Calculations with PBEsol in CP2K 2026.2 were used to find the pressure at which ZrHf2TiO8 (Cm) attains a mean nearest-neighbour distance of 1.974 Å, within 0.001 Å. Only the values 0, 2, 4 and 8 GPa can be sampled in the calculations.

The search was begun at 0 GPa, where 1.997 Å was obtained.

Because pressure usually brings the atoms closer together, a value that is too high indicates on which side the next setting should lie. Accordingly, 2 GPa was tried, with a result of 1.991 Å.

A straight line through the last two runs reaches the target at about 7.7 GPa. The nearest available setting, 8 GPa, gave 1.974 Å.

With this, the target was reached to within the tolerance after three runs in total.